Target: shear modulus of 31.55 GPa, tolerance 3.00 GPa. Candidates: 14 crystals that contain oxygen. Method: MACE-MPA-0. Program: MACE. Calculations are made one candidate at a time.

The formation energy of each candidate, known from earlier calculations, is listed below.

| candidate | structure | formation energy (eV/atom) |
|---|---|---|
| Na2NbBiO6 | R3 | -1.927 |
| La2YAl3O9 | P4/mmm | -3.417 |
| Ca2TaAlO6 | P4/mmm | -3.151 |
| AsPO5 | Cc | -1.639 |
| BaZrAl2O6 | P2_1/c | -3.147 |
| MgSeO | R3m | -1.319 |
| La2YGaO6 | R-3 | -3.175 |
| Ga2Ge2O7 | Fd-3m | -1.680 |
| Sr4Ti2NbSnO12 | I4/mmm | -2.975 |
| Zn6CdO7 | R3m | -1.487 |
| Mg6SO5 | P2/m | -2.418 |
| YSc2BiO6 | P-6m2 | -3.074 |
| Ba2HfRuO6 | Fm-3m | -2.716 |
| Al2GaAg3O6 | C2/m | -1.850 |

In earlier results for crystals that contain oxygen, crystals with a higher formation energy mostly had a lower shear modulus, and this is used to direct the search.

1. Candidate 1: AsPO5. Calculated shear modulus: 16.83 GPa.
2. Since the value falls short of the target, the search moves to a lower formation energy. Na2NbBiO6, at -1.927 eV/atom, gives 31.70 GPa.

The search is complete: the crystal sought has been identified after two runs.